This entry searches 9 crystals that contain germanium for a net spin moment per atom outside the frozen 4f shells of 0.8 μB, allowing a deviation of 0.1 μB. Each candidate is calculated separately with PBE+U in VASP 6.6.1. The volume per atom of each candidate, known from earlier calculations, is listed in the table below.

| candidate | structure | volume per atom (Å³) |
|---|---|---|
| Nd3EuCo3Ge8 | Pmm2 | 19.84 |
| PrEu4Si2Ge | I4/mcm | 29.96 |
| GdHo2Fe2Ge7 | Amm2 | 18.59 |
| Sm2Eu3Ge8Sn2 | P-3m1 | 25.91 |
| Nd3Eu2Ge3C | P6_3/mcm | 26.15 |
| Pr2MnGe2O8 | Imm2 | 13.51 |
| GdHoPt2Ge4 | C2/m | 19.80 |
| Eu5Dy5Ge6 | Amm2 | 28.16 |
| Pr2Eu2Mg7Ge6 | C2/m | 23.79 |

Earlier results for crystals that contain germanium show that those with a larger volume per atom mostly have a larger net spin moment per atom outside the frozen 4f shells. This guides the choice of candidates.

1. GdHoPt2Ge4 is calculated first and gives 0.0 μB.
2. Since the value is too low, Pr2Eu2Mg7Ge6 is calculated next, its volume per atom (23.79 Å³) being larger. The result is 0.8 μB.

This crystal is the one sought, and the search concludes after two runs.